Ionisation energy across films that contain sulfur

Target: an ionisation energy of 5.6 eV, within 0.1 eV. The candidates are 12 films that contain sulfur. We run PBE calculations in GPAW, one crystal after another. For each candidate, the mean nearest-neighbour distance is known from earlier calculations. The table lists these values.

```json
[
  {"candidate": "Au2S3(010)", "crystal structure": "Fdd2", "film": "7.2 Å", "mean nearest-neighbour distance (Å)": 2.324},
  {"candidate": "Li2S(111)", "crystal structure": "antifluorite", "film": "6.6 Å", "mean nearest-neighbour distance (Å)": 2.443},
  {"candidate": "ZnS(11-20)", "crystal structure": "P6_3mc", "film": "9.6 Å", "mean nearest-neighbour distance (Å)": 2.307},
  {"candidate": "Na2Bi2TeS3(010)", "crystal structure": "Cm", "film": "6.3 Å", "mean nearest-neighbour distance (Å)": 2.666},
  {"candidate": "AgGaS2(110)", "crystal structure": "I-42d", "film": "6.1 Å", "mean nearest-neighbour distance (Å)": 2.321},
  {"candidate": "SnS2(001)", "crystal structure": "Fd-3m", "film": "5.3 Å", "mean nearest-neighbour distance (Å)": 2.494},
  {"candidate": "TiCu4S4(001)", "crystal structure": "I-42m", "film": "10.7 Å", "mean nearest-neighbour distance (Å)": 2.299},
  {"candidate": "Mg2TeS(001)", "crystal structure": "–", "film": "12 Å, S at the surface", "mean nearest-neighbour distance (Å)": 2.623},
  {"candidate": "Al2SeS(100)", "crystal structure": "Pmn2_1", "film": "11.2 Å", "mean nearest-neighbour distance (Å)": 2.305},
  {"candidate": "Ba2SO(11-20)", "crystal structure": "P3m1", "film": "9.2 Å", "mean nearest-neighbour distance (Å)": 2.613},
  {"candidate": "AlCuS2(110)", "crystal structure": "I-42d", "film": "3.8 Å", "mean nearest-neighbour distance (Å)": 2.226},
  {"candidate": "LiScS2(11-20)", "crystal structure": "R-3m", "film": "5.5 Å", "mean nearest-neighbour distance (Å)": 2.476}
]
```

Among films that contain sulfur, a larger mean nearest-neighbour distance mostly goes with a lower ionisation energy. This comes from earlier results. It helps us pick the next candidate.

Candidate 1 is Ba2SO(11-20). It gives 3.9 eV.

Below target. The next choice is AlCuS2(110), with a smaller mean nearest-neighbour distance of 2.226 Å. Its result is 5.9 eV.

A linear estimate from the last two points suggests a mean nearest-neighbour distance near 2.284 Å. The closest remaining crystal is TiCu4S4(001), at 2.299 Å. The result is 5.6 eV.

This is the crystal the search was after. It took three runs to find it.